The question addressed here is at which strain along [001] under uniaxial stress the density of GeF2 (P2_12_12_1) equals 3.889 g/cm³ to within 0.005 g/cm³. Calculations with rev-vdW-DF2 in VASP are used to answer it. The available runs are restricted to the settings 0, +1.5, +3 and +4.5 %.

The first run, at +4.5 %, gives 3.789 g/cm³. As the current value is too low and stretching a crystal usually lowers its density, the search moves to +3 %. The result there is 3.825 g/cm³.

A straight line through the last two runs reaches the target at about +0.3 %. The nearest available setting is 0 %, which gives 3.892 g/cm³. This lies within the tolerance, and the search is complete after three runs.

For reference, the complete sequence of runs is tabulated below.

```
strain (%)	density (g/cm³)
4.5	3.789
3	3.825
0	3.892
```